At what biaxial strain in the (001) plane does the volume per atom of Pb3TeSe2 (C2/m) come to 29.5 Å³, within a tolerance of 0.1 Å³? Calculations with LDA in the unnamed plane-wave code are used to find out. Calculations for this entry are available only at -1, 0, +1 and +2 %.

At 0 %, the starting point, the calculation yields 29.1 Å³.
So far the result is too low. It is known that stretching a crystal usually gives it more volume, so +1 % is the natural next step, and it gives 29.5 Å³.
With this the result falls inside the tolerance, so no further runs are needed.